Goal: find which of 8 crystals of three elements has a shear modulus of 46.7 GPa, within 3.0 GPa. Candidates are calculated one at a time with PET-OMat-S in UPET.

Earlier calculations have already provided the volume per atom of every candidate:

| candidate | volume per atom (Å³) |
|---|---|
| Cs2SiF6 (Fm-3m) | 20.603 |
| In7AsP6 (Imm2) | 26.878 |
| Al3RhIr2 (P4/mmm) | 13.627 |
| ScTaIn2 (Cmmm) | 20.835 |
| Al2Co2Ag (R-3m) | 13.877 |
| NiCuPt (P3m1) | 13.000 |
| AlNi2Cu (Pmm2) | 11.671 |
| TiNb4N5 (C2/m) | 10.788 |

The choice is guided by earlier results for crystals of three elements: there, a larger volume per atom mostly means a lower shear modulus. We start with Al3RhIr2. Its shear modulus comes out as 101.7 GPa. Since the value is too high, we pick ScTaIn2, whose volume per atom is larger at 20.835 Å³. The result is 45.2 GPa. The target of 46.7 GPa is met, and the search ends with this crystal.